The question here is at which strain along [100] under uniaxial stress the effective hole mass of W2TeS3 (Pmc2_1) reaches 0.987 mₑ, within 0.050 mₑ. Calculations with PBE in PySCF are used to answer it. The crystal structures had been relaxed beforehand with PBE+D3(BJ). Calculations are available only at the following settings: -3.6, -2.4, -1.2 and 0 %.

The search opens with a run at 0 %, which gives 0.802 mₑ. The opening run was placed at the edge of the range of settings. Its result fell short of the target, which leaves only the settings on one side to explore. Moving to -1.2 % gives 0.838 mₑ. Since the last step helped but fell short, we take a further step to -3.6 %, which gives 1.123 mₑ. The last two runs, joined by a straight line, suggest about -2.5 %. We therefore try -2.4 %, the nearest available setting, which gives 0.890 mₑ. Neither -3.6 % nor -2.4 % gives a result within the tolerance, although the target of 0.987 mₑ lies between their results. Since they are neighbouring settings, there is nothing left to try. We report -2.4 % as the closest, with 0.890 mₑ, and note that a straight line between the two results reaches the target near -2.9 %.